Search among crystals of three elements for a given band gap

Target: a band gap of 1.093 eV ± 0.100 eV. Candidates: 8 crystals of three elements. Method: HSE06@PBE, GPAW, one candidate per run. Geometries were taken from a prior relaxation with r2SCAN. For each candidate the mean atomic mass is known in advance. The table gives these values.

\begin{tabular}{lrr}
\hline
candidate & structure & mean atomic mass (u) \\
\hline
Rb3SiH7 & P4/mbm & 26.50 \\
Ga2HgS4 & Aem2 & 66.90 \\
CdCO3 & R-3c & 34.48 \\
Na2GeO3 & Cmc2\_1 & 27.77 \\
GaAlSb2 & Cm & 85.06 \\
HfGe3O8 & C2/m & 43.70 \\
Hf3SnO8 & P2/m & 65.18 \\
Hf2Si3C5 & P3m1 & 50.13 \\
\hline
\end{tabular}

Within crystals of three elements, the mean atomic mass and the band gap have so far tended to move in opposite directions, those with a higher mean atomic mass mostly having a smaller band gap. This informs the selection.

The calculation of Hf2Si3C5, as first candidate, yields 2.045 eV. This is too high, so a crystal with a higher mean atomic mass is taken next: Hf3SnO8, with 65.18 u. It gives 4.986 eV. Hf3SnO8 does not follow the working rule: its result lies further from the target. The mean atomic mass cannot be the whole story, so the search proceeds. Since the value lies above the target, GaAlSb2 is chosen for its higher mean atomic mass of 85.06 u. Its result is 1.149 eV. This crystal is therefore the one sought, and no further candidates are examined.